**A chosen density sought among crystals of space group R32**

A crystal with a density of 11.20 g/cm³, within 0.20 g/cm³, was sought among 16 crystals of space group R32. The density was calculated for one candidate after another with r2SCAN in the unnamed code.

Below, each candidate is given with its mean atomic mass, which was known in advance.

| candidate | mean atomic mass (u) |
|---|---|
| MgZrAl2O6 | 26.5 |
| Nb3Al2W3 | 110.5 |
| NaLiTa2O6 | 48.8 |
| Ni5Sn | 68.7 |
| NaLiBi2O6 | 54.4 |
| LaAl2BiO6 | 49.8 |
| YGaO3 | 41.3 |
| InCu5 | 72.1 |
| Ag5Sn | 109.7 |
| YAl2BiO6 | 44.8 |
| YTlO3 | 68.3 |
| InFeO3 | 43.7 |
| TaW2N3 | 98.4 |
| LaAl2AsO6 | 36.4 |
| YInO3 | 50.3 |
| Ti3Al2W3 | 93.6 |

The candidates were chosen with the help of earlier results for crystals of space group R32, in which a higher mean atomic mass mostly goes together with a higher density.

1. First, MgZrAl2O6 was calculated, with a result of 4.69 g/cm³.
2. To bring the result up, Ti3Al2W3 was taken next, as its mean atomic mass of 93.6 u is higher. It gave 9.87 g/cm³.
3. Too low, so the search moved to a higher mean atomic mass, choosing Ag5Sn at 109.7 u. It gave 9.99 g/cm³.
4. Too low a result was obtained, and the next candidate, Nb3Al2W3, was picked for its higher mean atomic mass of 110.5 u. Its result is 11.25 g/cm³.

With this value the target of 11.20 g/cm³ is reached within the tolerance, and this crystal was taken as the answer after four runs.